Searching crystals of two elements for a target minimum direct gap

Which of 14 crystals of two elements has a minimum direct gap of 4.790 eV, within 0.200 eV? The minimum direct gap is calculated for one candidate at a time. The calculations use PBE0 in VASP. The structures came from an earlier relaxation. That relaxation used rev-vdW-DF2. Each candidate comes with a known mean atomic mass. The values are listed here.

| candidate | mean atomic mass (u) |
|---|---|
| BrF3 (Cmc2_1) | 34.22 |
| BN (zinc blende) | 12.41 |
| GeS (Pnma) | 52.34 |
| BN (P6_3/mmc) | 12.41 |
| InI3 (P2_1/c) | 123.88 |
| SnO (Pmn2_1) | 67.35 |
| InCl3 (P2_1/c) | 55.29 |
| BN (P-6m2) | 12.41 |
| MoO3 (Cmcm) | 35.99 |
| InBr3 (P2_1/c) | 88.63 |
| ZnCl2 (R-3m) | 45.43 |
| Sn5O6 (P2_1/c) | 62.69 |
| IF3 (Cmc2_1) | 45.97 |
| ClF3 (Cmc2_1) | 23.11 |

The choice is guided by earlier results. In crystals of two elements, the mean atomic mass and the minimum direct gap mostly move in opposite directions. A higher mean atomic mass points to a smaller minimum direct gap.

The first calculation is for ClF3. It gives a minimum direct gap of 5.580 eV.

That is too high. So the next crystal should have a higher mean atomic mass. The choice is BrF3, with a mean atomic mass of 34.22 u. It gives 4.758 eV.

The value lies within the tolerance. The crystal we wanted has been found.